### Worked example: the biaxial strain in the (100) plane at which BaSrO4 (Cmmm) reaches a given in-plane stress

Here the biaxial strain in the (100) plane is varied until the in-plane stress of BaSrO4 (Cmmm) lies within 0.2 GPa of 0.8 GPa. Every run uses r2SCAN+D4 and the unnamed program. The settings at which a run can be made are -1, -0.5, +0.5 and +1 %, and none besides.

At -0.5 % the calculation gives -0.9 GPa. As the current value is too low and more stretching needs more tensile stress, the search moves to +1 %. This gives 1.6 GPa. From a linear estimate, about +0.52 % should hit the target. The closest available setting is +0.5 %, and its result is 0.8 GPa. This is within the tolerance, so the search stops here.